The aim was to find which of 16 crystals of space group C2/m has a density of 6.06 g/cm³, within 0.40 g/cm³. Candidates were calculated one after another using PET-OMat-S in UPET. For all candidates, the mean atomic mass is known in advance, as listed below.

| candidate | mean atomic mass (u) |
|---|---|
| Nb2Mo3 | 94.7 |
| FeGe | 64.2 |
| Al8PtRh2Ru | 59.8 |
| MgV2O6 | 24.7 |
| ZrHf2MoC4 | 74.0 |
| MnZnO2 | 38.1 |
| Ni2Ag3 | 88.2 |
| CoCu3 | 62.4 |
| Sc5InN6 | 35.3 |
| Zr2Hf2CuAu | 133.3 |
| ScAl2Ga2N5 | 30.8 |
| FeCo6Pt7 | 126.8 |
| SnPb5Se6 | 135.7 |
| WMo7N8 | 60.5 |
| MnIr | 123.6 |
| Ti2SiGe | 49.1 |

Among crystals of space group C2/m, a higher mean atomic mass mostly goes with a higher density, according to earlier results. We use this to guide the search.

For the first candidate, CoCu3, the density came out as 8.97 g/cm³.

With the result above the target, we turned to Sc5InN6, whose mean atomic mass of 35.3 u is lower. It yielded 4.98 g/cm³.

The last two results define a straight line that reaches the target at a mean atomic mass of about 42.6 u. The nearest remaining candidate, MnZnO2 with 38.1 u, gave 5.83 g/cm³.

It is therefore the crystal that was looked for. The search required three runs.